# Crystals that contain gallium: search by density of states near the Fermi level

Problem: which of 12 crystals that contain gallium has a density of states near the Fermi level of 0.11 states/eV per atom within 0.01 states/eV per atom? The density of states near the Fermi level is calculated one candidate at a time with PBE+D3 in GPAW. Structures: relaxed with PBEsol prior to these calculations.

Values of mean atomic mass, already known for all candidates, are as follows.

```
candidate    structure  mean atomic mass (u)
GaIn2Sb2N        I-4m2                    93
Ga2In2Te3Se       Pmm2                   104
Ga4Sn3Pb         I-42m                   105
AlGaCu6           Pmm2                    60
GaPb              C2/m                   138
GaBSb2            P3m1                    81
Ga2InSb2As       I-4m2                    95
GaInSbAs          P3m1                    95
LaGaAs           I-4m2                    95
Ga2CO             P3m1                    42
GaInSbN           P3m1                    80
GaAgTeSe          P3m1                    96
```

Earlier results for crystals that contain gallium show that those with a higher mean atomic mass mostly have a higher density of states near the Fermi level. This guides the choice of the next candidate. LaGaAs is calculated first. Its density of states near the Fermi level is 0.29 states/eV per atom. The value is above the target, which calls for a lower mean atomic mass. GaInSbN, at 80 u, gives 0.21 states/eV per atom. From a straight line through the two latest results, the mean atomic mass sought is about 61 u, so AlGaCu6, whose mean atomic mass of 60 u is nearest among those remaining, is calculated next. It gives 0.31 states/eV per atom. The result for AlGaCu6 runs counter to the expected trend and moves away from the target, which shows that more than the mean atomic mass is involved. Further candidates are calculated. Since the value lies above the target, Ga2CO is chosen for its lower mean atomic mass of 42 u. It yields 0.12 states/eV per atom. The tolerance is met, and this crystal is the one looked for. The search took four runs.